At which biaxial strain in the (0001) plane does the minimum direct gap of AlGa3O6 (R3) reach 2.9 eV, within 0.1 eV? I answer this with PBE calculations in VASP. I can only run the calculations at 0, +1.5, +3 and +4.5 %, so the answer must be picked from these settings.

I start at 0 % and get 3.2 eV. My first run already used a setting at one end of the range, and its value came out too high. That leaves only settings on one side, so I try +3 % next. It gives 2.5 eV. By a straight line through the two most recent points, the target lies at about +1.3 %. At +1.5 %, the closest setting I can use, I get 2.9 eV. That is close enough to 2.9 eV, and the search ends.